It is to be determined at which biaxial strain in the (0001) plane the elastic constant C13 of C (P6_3/mmc) is 2.4 GPa, with a tolerance of 0.6 GPa. rev-vdW-DF2 calculations in Quantum ESPRESSO are used for this. Runs are possible at -1, -0.5, 0, +0.5 and +1 % and at no other settings.

A first run was made at 0 %, giving -4.2 GPa. The result is too low. Since one run does not show which way to go, a second run was made at +1 %, giving -9.9 GPa. The linear estimate based on the last two runs is about -1.16 %. Since -1 % is the nearest available setting, it was chosen, giving 2.1 GPa. The tolerance is met, so the search is ended here.